The aim is to find the biaxial strain in the (0001) plane at which the density of GaInSbN (R3m) reaches 6.162 g/cm³, within 0.010 g/cm³. Calculations with PBEsol in Quantum ESPRESSO 7.5 answer this. Runs could be carried out at 0, +0.8, +1.6 and +2.4 % and at no other setting.

At 0 %, the result is 6.226 g/cm³. The last result was too high. The correction follows from the fact that stretching a crystal usually lowers its density. The next run was made at +1.6 %. This gave 6.099 g/cm³. A linear estimate from the last two results points to about +0.81 %. The run at +0.8 %, the closest available setting, gives 6.164 g/cm³. This result lies within the tolerance, so the search ends here.